# Required pressure for a given maximum zone-centre phonon frequency without LO shift of SrPd2As2 (I4/mmm)

I want to know at what pressure the maximum zone-centre phonon frequency without LO shift of SrPd2As2 (I4/mmm) comes to 250.16 cm⁻¹, within 3.00 cm⁻¹, and I determine this from r2SCAN calculations run in VASP 6.6.1. The settings open to me are 0, 2, 4 and 8 GPa. Nothing in between can be run.

At 4 GPa the result is 228.89 cm⁻¹. The value is below the target. With only one point I cannot tell which way to move, so I ran a second calculation at 8 GPa, which gives 251.85 cm⁻¹. That meets the target within tolerance. I ended the search after two runs.